Candidate selection for a required Debye temperature among crystals of three elements

This memo sets out a search among 12 crystals of three elements for a Debye temperature of 659.5 K within 20.0 K, calculating one candidate at a time with r2SCAN+D3(BJ) in the unnamed plane-wave code. For each candidate, the mean nearest-neighbour distance from previous calculations is tabulated below.

```
candidate,structure,mean nearest-neighbour distance (Å)
ZrGeO4,Cmmm,1.9310
AsTeS2,P1,2.3051
Al2AsP,R3m,2.3889
Sc2AlN3,Immm,2.1215
Sr6GaN5,P6_3/mcm,2.3465
Na3Li5Se4,P-43m,2.6806
PdTeSe,P3m1,2.6092
ScGa2N3,Cm,1.9612
NaNbO3,R-3,1.9768
MgTiO3,R-3,1.8959
InAgSe2,I-42d,2.6077
AlGa2N3,Cmc2_1,1.8994
```

The selection draws on earlier results for crystals of three elements, in which a larger mean nearest-neighbour distance has mostly been accompanied by a lower Debye temperature.

1. The first calculation, for AlGa2N3, yields 711.7 K.
2. Being too high, this points towards a larger mean nearest-neighbour distance. The candidate ScGa2N3, with a mean nearest-neighbour distance of 1.9612 Å, gives 548.0 K.
3. The straight line through the two latest results meets the target at a mean nearest-neighbour distance of about 1.9191 Å. Among the remaining crystals ZrGeO4, with 1.9310 Å, is closest, and its result is 673.0 K.

That matches the target of 659.5 K, so this is the crystal being looked for.